Looking through crystals of four elements for the right minimum direct gap

Goal: find a crystal among 11 crystals of four elements with a minimum direct gap of 0.58 eV ± 0.10 eV. Each candidate gets its own PBE+D3(BJ)-ATM run in the unnamed code.

Earlier calculations give the volume per atom of every candidate, listed below.

<table>
<tr><th>candidate</th><th>structure</th><th>volume per atom (Å³)</th></tr>
<tr><td>NbCu3Se3S</td><td>R3m</td><td>21.396</td></tr>
<tr><td>MgZnAsF</td><td>P3m1</td><td>20.340</td></tr>
<tr><td>Ba2ZrSnO6</td><td>P4/mmm</td><td>14.598</td></tr>
<tr><td>GaInSeS</td><td>P3m1</td><td>25.375</td></tr>
<tr><td>Al2GaInN4</td><td>P-6m2</td><td>11.679</td></tr>
<tr><td>Ba2ZrHfO6</td><td>P4/mmm</td><td>14.774</td></tr>
<tr><td>BaSrHf2O6</td><td>P4/mmm</td><td>14.382</td></tr>
<tr><td>RbGeIBr2</td><td>P4/mmm</td><td>35.324</td></tr>
<tr><td>Ba2HfTiO6</td><td>Pmm2</td><td>13.887</td></tr>
<tr><td>YScSi2O7</td><td>C2</td><td>12.245</td></tr>
<tr><td>LaBiS2O</td><td>P4/nmm</td><td>22.603</td></tr>
</table>

Among crystals of four elements, a larger volume per atom has mostly gone with a smaller minimum direct gap in earlier results, so the search uses that as a guide. I started with MgZnAsF, which gives a minimum direct gap of 0.94 eV. Too high. Going to a larger volume per atom, I picked LaBiS2O (22.603 Å³), which gives 0.90 eV. The result is above the target, so the next candidate should have a larger volume per atom. GaInSeS has 25.375 Å³ and comes out at 0.53 eV. That is the one. Finished after three runs.